## The volume per atom of WMoN2 (P3m1) and the biaxial strain in the (10-10) plane needed to hit the target

To see where the volume per atom of WMoN2 (P3m1) comes to 12.088 Å³ within 0.020 Å³, I varied the biaxial strain in the (10-10) plane and calculated each case with PBE in VASP 6.6.1. Runs are possible only at -2, -1, 0, +1 and +2 %.

I started at −2 % and got 11.773 Å³. The last result was too low, and since stretching a crystal usually gives it more volume, 0 % was the sensible next setting. That run gave 11.884 Å³.

Still not far enough, so I pushed on to +1 %, which gave 11.984 Å³. From a linear estimate based on the last two results, the target should lie near +2.0 %. I ran the closest available setting, +2 %, and got 12.085 Å³. Close enough to the target, so I stopped here.